The target for WTeS (R3m) is a phonon-limited hole mobility at 300 K in the strained plane of 161.8 cm²/(V s), within 2.0 cm²/(V s). The setting to find is the biaxial strain in the (0001) plane, and r2SCAN+D3(BJ) calculations in VASP are used for it. For the mobility, the bands were fitted to HSE06 in VASP, and the electron–phonon couplings come from a GGA in Quantum ESPRESSO. The available settings are -1.5, -1, -0.5 and 0 %, and no others.

The search begins at 0 %, with a result of 207.4 cm²/(V s). We started at the end of the range, and the result came out too high. That leaves settings on one side only. Next is −1 %, which gives 177.6 cm²/(V s). Going by a straight line through the last two results, the target should be near −1.53 %. At −1.5 %, the nearest setting, we get 163.2 cm²/(V s). Close enough to the target of 161.8 cm²/(V s). The search ends after three runs.